## Searching crystals that contain bismuth for a target effective electron mass

Which of 13 crystals that contain bismuth has an effective electron mass of 0.37 mₑ, within 0.01 mₑ? To find out, I calculated the effective electron mass with PBE+D3(BJ) in Quantum ESPRESSO for one candidate after another. Each candidate's band gap is known from earlier calculations and is given in the following table.

| candidate | structure | band gap (eV) |
|---|---|---|
| Bi2Te2ICl | P3m1 | 1.00 |
| BiIO | Pnma | 2.01 |
| BiI3 | P-31m | 2.18 |
| BiSbBr6 | R3 | 2.38 |
| BiSI | Pnma | 1.71 |
| Bi2TeSe2 | R-3m | 0.53 |
| Bi2Sb2Te2Se3S | Cm | 0.48 |
| Bi2Sb2Te2Se3S | R3m | 0.45 |
| Bi4Se3SCl4 | Pm | 1.69 |
| Bi4Sb4TeSe6S5 | Pm | 0.35 |
| BiSbTeSe2 | R-3m | 0.31 |
| KBiO2 | P4mm | 0.79 |
| Bi4S4I3Cl | Pm | 1.53 |

The choice of candidates follows earlier results for crystals that contain bismuth: there, those whose band gap is larger mostly have an effective electron mass that is larger as well. First I calculated BiIO and got 0.46 mₑ. The result was above the target, so the next run was Bi4S4I3Cl, with its smaller band gap of 1.53 eV. It gave 0.37 mₑ. The value is close enough to 0.37 mₑ, so this crystal is the one I wanted, found after two runs.